## A target minimum direct gap among crystals that contain zinc

This search goes through 14 crystals that contain zinc one at a time, calculating the minimum direct gap with r2SCAN in VASP, until one reaches 2.113 eV within 0.080 eV. Relaxation of the structures had been done with PBEsol ahead of these runs.

The table lists the known mean atomic mass of every candidate.

| candidate | mean atomic mass (u) |
|---|---|
| Mg3Zn5SeS7 (P3m1) | 44 |
| ZnCdSe2 (R3m) | 84 |
| ZnCd3Te4 (Cm) | 114 |
| Zn2HgTe3 (I-4m2) | 119 |
| ZnSnSb2 (I-42d) | 107 |
| Zn2GeSn2O8 (C2/m) | 44 |
| ZnSe (zinc blende) | 72 |
| MgZn2Te3 (P3m1) | 90 |
| ZnSiO3 (Ibam) | 28 |
| ZnCdO2 (P3m1) | 52 |
| ZnCu2GeSe4 (I-4) | 73 |
| ZnCd3S4 (Cmmm) | 66 |
| ZnCdSeS (Pmc2_1) | 72 |
| ScZn2InO5 (P6_3/mmc) | 41 |

Earlier results for crystals that contain zinc suggest that the minimum direct gap is mostly smaller where the mean atomic mass is higher, and the search uses this as a guide.

Starting with ZnSnSb2, we obtain 0.228 eV. The value is too low, so the next candidate, ZnCd3S4, has a lower mean atomic mass (66 u). It yields 0.754 eV. The result is below the target, so we moved to ZnSiO3, whose mean atomic mass is lower at 28 u. It gives 4.103 eV. The last two results, taken on a straight line, point to a mean atomic mass near 51 u. Next is ZnCdO2, closest at 52 u. It gives 0.401 eV. A straight line through the last two results puts the target at a mean atomic mass of about 41 u. Of those left, ScZn2InO5 comes nearest (41 u), and it gives 2.156 eV. That identifies the crystal sought, and no further candidates are needed.